# Finding the biaxial strain in the (10-10) plane that gives Te (P3_221) a target in-plane stress

I searched for the biaxial strain in the (10-10) plane at which the in-plane stress of Te (P3_221) comes to -0.67 GPa, with a tolerance of 0.07 GPa, running PBE+D3(BJ) in VASP 6.6.1. The only settings I can do runs at are -1, -0.5, +0.5 and +1 %.

My first run was at +0.5 %, which gives 0.34 GPa. At this point the value is too high. Since more stretching needs more tensile stress, I moved to -0.5 %, which gave -0.34 GPa. Fitting a straight line to the last two points puts the target near -0.99 %, so I ran the closest available setting, -1 %, and got -0.70 GPa. This is close enough to -0.67 GPa, so no further runs were needed.